Screening crystals of three elements for a target effective electron mass

Which of 11 crystals of three elements has an effective electron mass of 0.358 mₑ, within 0.010 mₑ? The effective electron mass is calculated for one candidate at a time with PBEsol in Quantum ESPRESSO.

Earlier calculations give the following values of minimum direct gap for the candidates.

```
candidate,structure,minimum direct gap (eV)
NaBiO3,R-3,1.4
Ga2CdSe4,I-4,1.4
AlGaSe3,Pmn2_1,0.5
Mg2AsI,R3m,0.7
Al4AsP3,P-4m2,1.4
AlInO3,I4/mcm,0.9
Cs2HgTe2,Pbam,1.7
Ca2SbBr,P-6m2,1.3
CsCuSe2,Cmcm,0.8
ZnCd2Te3,I-4m2,0.7
ZrSi3C4,Amm2,1.5
```

For crystals of three elements, earlier results point to a trend: a larger minimum direct gap mostly comes with a larger effective electron mass. The choice of candidates follows it.

1. The first candidate is ZrSi3C4, with an effective electron mass of 0.457 mₑ.
2. The next candidate, Ca2SbBr, has a smaller minimum direct gap (1.3 eV), as the last result was too high. It gives 0.263 mₑ.
3. Too low. Moving to a larger minimum direct gap, the next choice is NaBiO3 (1.4 eV), which yields 0.355 mₑ.

Since the result falls within the tolerance of the target, this crystal is the answer and the search ends.